**VIr (P4/mmm): the biaxial strain in the (001) plane needed for a target volume per atom**

At which biaxial strain in the (001) plane does the volume per atom of VIr (P4/mmm) reach 13.57 Å³, within 0.01 Å³? PBEsol calculations in VASP 6.6.1 answer this. Calculations are available only at -0.75, 0, +0.75 and +1.5 %.

At 0 %, the first run yields 13.47 Å³. So far the result is too low. Because stretching a crystal usually gives it more volume, the search moves to +1.5 %. The result there is 13.67 Å³.

By a linear estimate the target lies at about +0.75 %. The run at +0.75 %, the nearest setting, gives 13.57 Å³. This is within the tolerance, so the search ends.